This memo records a search for the share of Zn replaced by Mg at which Zn (hcp) reaches a density of states near the Fermi level of 0.40 states/eV per atom, give or take 0.01 states/eV per atom. All runs use PBEsol in VASP. Only the following settings can be run: 0, 33.3, 50, 83.3 and 100 %.

Starting point: 50 %, with a result of 0.29 states/eV per atom.

Too low. A single run gives no direction, so I added a run at 100 % and got 0.40 states/eV per atom.

That is within tolerance, so I stopped there.